SiGe15 (Pm): adjusting the strain along [010] under uniaxial stress to reach a given volume per atom

Our question concerns SiGe15 (Pm): what strain along [010] under uniaxial stress brings its volume per atom to 22.262 Å³, give or take 0.030 Å³? To find out, we run Tersoff calculations in LAMMPS. Keep in mind that runs are available only at -4.5, -3, -1.5 and 0 %, so the answer has to be one of these values.

The first calculation, at 0 %, yields 22.451 Å³. Since the value is too high and stretching a crystal usually gives it more volume, there is no need to test settings on the other side. The next run, at -3 %, produces 22.058 Å³. A linear estimate from the last two runs puts the target at roughly -1.4 %. The nearest setting available is -1.5 %, which gives 22.249 Å³. That is close enough to the target of 22.262 Å³, and the search stops after three runs.